Adjusting biaxial strain in the (10-10) plane to reach a target minimum direct gap in Pb2SeS (R-3m)

At which biaxial strain in the (10-10) plane does the minimum direct gap of Pb2SeS (R-3m) come to 0.48 eV, to within 0.01 eV? This question is addressed through PBE calculations carried out in FLEUR. Runs are possible at -1.2, 0, +1.2 and +2.4 % and at no other settings.

The initial run was made at 0 % and produced 0.46 eV. The value falls short of the target, but from one run it cannot be told which way to go. A second calculation at +1.2 % was carried out for this reason and yielded 0.49 eV. This lies within the tolerance of the target, and the search is concluded after two runs.